Searching point defects in crystals that contain oxygen for a wanted change in volume per atom

The goal here is to find, among 14 point defects in crystals that contain oxygen, one with a change in volume per atom of 3.1 %, within 0.3 %. Candidates were calculated one after another with SevenNet-l3i5 in SevenNet 0.13.0. Below, each candidate is listed with its distance to the site's neighbours as found in earlier calculations.

\begin{tabular}{lrrr}
\hline
candidate & crystal structure & defect & mean distance to neighbours (Å) \\
\hline
ZnGeO3 & R-3 & 25\% Ga & 2.00 \\
BaSrTi2O6 & Cm & La-doped, cell of 40 atoms & 2.76 \\
YGaO3 & Pnma & P-doped, cell of 40 atoms & 2.46 \\
Na5H7Se4O18 & P-1 & Te-doped, cell of 34 atoms & 1.85 \\
Cd2GeSnO6 & R3 & Sb-doped, cell of 40 atoms & 2.02 \\
ZnO & P4\_2/mnm & P-doped, cell of 32 atoms & 2.26 \\
SiSn3O8 & R-3 & Cl-doped, cell of 24 atoms & 2.43 \\
La3SnO3 & C2/m & As-doped, cell of 28 atoms & 2.90 \\
SiGeN2O & Cc & F-doped, cell of 30 atoms & 2.08 \\
KLaTi2O6 & P4/mmm & 4.17\% N & 1.88 \\
SrBi2O6 & P-31m & P-doped, cell of 27 atoms & 2.20 \\
CoPdSO & R3m & N-doped, cell of 28 atoms & 1.96 \\
MgCdSn2O6 & R3 & 25\% Al & 1.98 \\
Al2NiO4 & spinel & Bi-doped, cell of 28 atoms & 2.18 \\
\hline
\end{tabular}

Earlier data on point defects in crystals that contain oxygen point the way here. Those with a larger distance to the site's neighbours mostly show a larger change in volume per atom.

1. Starting with Bi-doped Al2NiO4, the calculated change in volume per atom is 5.4 %.
2. Since the value is too high, the next candidate should have a smaller distance to the site's neighbours. That is ZnGeO3 with 25% Ga, at 2.00 Å, and it yields 1.4 %.
3. A straight line through the last two results puts the target at a distance to the site's neighbours of about 2.08 Å. Of the crystals left, F-doped SiGeN2O comes nearest (2.08 Å), and it gives 2.8 %.

So this is the crystal we were after, and no further candidates need checking.